For CoNi3 (I4/mmm), we look for the strain along [001] under uniaxial stress that brings the density to 8.890 g/cm³, within 0.005 g/cm³. The runs are done with MACE-MPA-0 in MACE. Runs can only be done at 0, +1, +2 and +3 %. Nothing in between is available.

At 0 %, the first calculation yields 8.901 g/cm³. We know that stretching a crystal usually lowers its density. With the value so far too high, the next setting to try is +2 %. It gives 8.845 g/cm³.

The target lies between the results at 0 % and +2 %, so the next run is at +1 %, between them. It gives 8.874 g/cm³. Settings 0 % and +1 % are neighbours, and their results enclose 8.890 g/cm³. Both miss the tolerance. The best available choice is 0 %, giving 8.901 g/cm³, while a straight line between the two results crosses the target at about +0.4 %.